At which biaxial strain in the (010) plane does the mean nearest-neighbour distance of NbW2Mo (Cmm2) reach 2.6725 Å, within 0.0040 Å? We answer this with PBEsol calculations in VASP. Settings available for runs: -3, -2, -1 and 0 %. Intermediate values are not covered.

A first run at −3 % yields 2.6462 Å. Stretching a crystal usually moves its atoms apart. With the value so far too low, the search continues at −1 %, which yields 2.6984 Å.

A straight line through the last two runs reaches the target at about −2.0 %. The nearest available setting is −2 %, which gives 2.6722 Å. With this result inside the tolerance, the search is complete.